Pressure as a route to a target density in CuCl (wurtzite)

Calculations with PBEsol in the unnamed code are used to find the pressure at which CuCl (wurtzite) has a density of 4.77 g/cm³. A deviation of up to 0.04 g/cm³ is accepted. A run can be set up at -2, -1, 0, 0.3, 0.7, 1.5, 3, 5, 7.5 and 10 GPa, but not at any other setting.

The search starts at 7.5 GPa. The result is 4.91 g/cm³. So far the result is too high. It is known that pressure raises the density. This points to 5 GPa as the next setting, which gives 4.76 g/cm³. This result is close enough to the target, so no further run is needed. If one interpolates between the runs, exactly 4.77 g/cm³ falls at about 5.167 GPa.